Question: at which strain along [001] under uniaxial stress does the birefringence of SiO2 (I4_1/amd) reach 0.0144, within 0.0010? We answer it with calculations using PBEsol in Quantum ESPRESSO 7.5. The available settings are -2, -1, 0, +1 and +2 %. There are no runs at any other setting.

We start at 0 %. That gives 0.0166. +1 % next, since the result is too high and a single run shows no direction. It gives 0.0221. The step went the wrong way, so we switch sides to -2 %. It gives 0.0055.

Between -2 % and 0 % the result crosses the target. So -1 % next, giving 0.0138. That is close enough to 0.0144, within the tolerance, so the search ends after four runs. Exactly 0.0144 lies at about -0.79 %, interpolated between runs.

The table lists every run described above, in the order in which they were made.

| strain (%) | birefringence, extraordinary less ordinary index |
|---|---|
| 0 | 0.0166 |
| 1 | 0.0221 |
| -2 | 0.0055 |
| -1 | 0.0138 |